Selecting from crystals of 5 elements by effective electron mass

Among 15 crystals of 5 elements, we looked for an effective electron mass of 0.16 mₑ, within 0.02 mₑ. The effective electron mass was computed with r2SCAN in GPAW 26.7.0 for one candidate at a time.

We list below the band gap of each candidate. The values come from earlier calculations.

```
candidate       structure  band gap (eV)
CsRbSnI5F            Imm2          0.995
SrCaZrHfO6          F-43m          4.082
Hf4SiGeSn2O16       P-4m2          3.912
NaLaHfTiO6          F-43m          2.907
Mg3ZnCd2Se3S3          Cm          2.246
Na4MgZnSi2O8           P1          4.139
Mg2Cd2HgTeSe4          C2          1.437
Mg2BeCd2HgTe6          Pm          1.592
Cs3RbLi2In2I12        R3m          1.453
LaLuScAlO6             R3          4.426
Ba4Zr2HfTiO12        I4mm          3.101
Ba4ZrHf2TiO12      P4/mmm          2.814
KBaZrNbO6           F-43m          2.772
KMgNiIO6             P312          2.392
ZrSi3GeSnN8           R3m          1.408
```

Among crystals of 5 elements, a larger band gap mostly goes with a larger effective electron mass, according to earlier results. This trend guided the search.

The first calculation, for Hf4SiGeSn2O16, gives 0.52 mₑ. The value is too high. The next candidate, Mg3ZnCd2Se3S3, has a smaller band gap of 2.246 eV and gives 0.19 mₑ. The result exceeds the target. Mg2BeCd2HgTe6, with its smaller band gap of 1.592 eV, gives 0.15 mₑ. Its value matches 0.16 mₑ within the tolerance, so this crystal is the one we looked for.